**Picking out one of the crystals with the Heusler structure that contain antimony by its elastic constant C11**

Here 10 crystals with the Heusler structure that contain antimony are screened for an elastic constant C11 of 135.58 GPa, with a tolerance of 4.00 GPa, by calculating one candidate after the other with PET-OMat-S in UPET 0.3.1.

The table below lists the volume per atom for each candidate, taken from earlier calculations.

```
candidate,volume per atom (Å³)
KLi2Sb,23.5
Li2BSb,15.0
MnNi2Sb,13.8
MnCo2Sb,13.5
LiPd2Sb,16.2
CoAg2Sb,18.3
Ca2HgSb,28.2
FeNi2Sb,13.5
MgNi2Sb,14.7
KNa2Sb,29.8
```

Since earlier results for crystals with the Heusler structure that contain antimony show that a larger volume per atom mostly comes with a lower elastic constant C11, that relation is used to decide which candidate to try.

First up is KLi2Sb, with a result of 53.52 GPa.

The result is too low, so a crystal whose volume per atom is smaller comes next. That is MgNi2Sb (14.7 Å³), which gives 130.73 GPa.

Drawing a straight line through the two most recent results suggests a volume per atom near 14.1 Å³, so the next candidate is MnNi2Sb, with 13.8 Å³, which yields 133.82 GPa.

This is the crystal we were looking for, so the search stops here.